For a set of 11 crystals of space group P4mm that contain oxygen, the task is to find one with a minimum direct gap of 2.68 eV, within 0.04 eV. Candidates are calculated one by one with LAK in VASP. The calculations used crystal structures that had been relaxed beforehand with PBE. The following table gives the known mean atomic mass of each candidate.

| candidate | mean atomic mass (u) |
|---|---|
| KTaSO2 | 56.82 |
| ZrTi2Pb3O9 | 63.50 |
| KVSO2 | 30.82 |
| Ba3HfTi2O9 | 55.35 |
| KScTaBiO6 | 57.00 |
| BaTiO3 | 46.64 |
| HfTi2Pb3O9 | 69.32 |
| BaSrTi2O6 | 41.67 |
| Ti2SnPb3O9 | 65.34 |
| KYTaBiO6 | 61.39 |
| PbTiO3 | 60.61 |

Among crystals of space group P4mm that contain oxygen, a higher mean atomic mass has mostly come with a larger minimum direct gap in earlier results. The search used this to decide which candidate to try.

We start with ZrTi2Pb3O9, which gives a minimum direct gap of 3.34 eV. Because this is too high, we move to a lower mean atomic mass and calculate Ba3HfTi2O9, whose mean atomic mass is 55.35 u. This gives 2.53 eV. From a straight line through the last two results, the target should lie at a mean atomic mass of about 56.86 u. KTaSO2, at 56.82 u, is the nearest of those left and gives 2.99 eV. From the results so far and the rule that guided the search, the wanted crystal should have a mean atomic mass between 55.35 u and 56.82 u. None of the untried candidates lies in this range. The closest result was that of Ba3HfTi2O9, with 2.53 eV.